We searched for the biaxial strain in the (0001) plane that gave Bi8Te9 (R-3m) a mean nearest-neighbour distance of 3.1690 Å, within 0.0020 Å. The calculations used rVV10 in the unnamed plane-wave code. Runs were possible only at -2, -1, 0, +1 and +2 %.

A first run at -2 % came out at 3.1384 Å. The current value was too low. The next step followed from the fact that stretching a crystal usually moves its atoms apart. We chose -1 %. It gave 3.1479 Å. From the last two runs, a straight line gave about +1.2 %. We took +1 %, the closest available. It gave 3.1678 Å. This lay within the tolerance of the target, so we stopped.